The aim is to find the number of layers at which PtS2 (CdI2 type) has a band gap of 0.61 eV, to within 0.06 eV. Calculations use PBE+D3(BJ) in VASP 6.6.1. The setting can take the values 1, 2, 3 and 4 layers, and runs at intermediate settings are not possible.

Starting from 4 layers, the calculation returns 0.44 eV. Run one was made at the edge of the available settings. Its value was too low, which leaves settings on one side only. Setting 3 layers comes next and gives 0.59 eV. The result is close enough to 0.61 eV, and no further runs are needed.